At what pressure does the volume per atom of WC3O8 (C2) reach 9.37 Å³, within 0.06 Å³? Calculations with MACE-MPA-0 in MACE answer this. Runs are available only at 0, 4, 8 and 16 GPa.

At 0 GPa, the first result is 9.70 Å³.

A value that is too high calls for a change of setting. It is known that pressure lowers the volume per atom. This points to 4 GPa. With 4 GPa, the value is 9.35 Å³. The search ends here, after two runs. The result is within the tolerance.